Which of the crystals that contain strontium has the wanted formation energy

Which of 8 crystals that contain strontium has a formation energy of -1.1800 eV/atom, within 0.0300 eV/atom? The formation energy is calculated for one candidate at a time. The calculations use PBEsol in GPAW 26.7.0. The table lists the mean atomic mass of each candidate. These values are already known.

```
candidate     structure  mean atomic mass (u)
SrMnBi2          P4/nmm                 140.1
SrPd2       cubic Laves                 100.2
SrO2           I4_1/amd                  39.9
SrAlGeH            P3m1                  47.1
SrTiNi2Sb2          R3m                  82.7
SrGaAg2            R-3m                  93.3
SrScGa8            C2/m                  69.0
Sr2VSbO6         P4/mmm                  44.4
```

Earlier results for crystals that contain strontium show a trend. Those with a higher mean atomic mass mostly have a higher formation energy. This guides the choice.

1. First comes SrTiNi2Sb2. Its result is -0.6289 eV/atom.
2. Too high. The next candidate needs a lower mean atomic mass. That is SrAlGeH, at 47.1 u. Its result is -0.5356 eV/atom.
3. Against the rule of thumb, SrAlGeH moved the result away from the target. The mean atomic mass is not the only factor. The search continues. Since the result is above the target, the next candidate was SrO2, with a lower mean atomic mass of 39.9 u. This gave -1.1661 eV/atom.

That is close enough to -1.1800 eV/atom. So this crystal is the answer. It took three runs.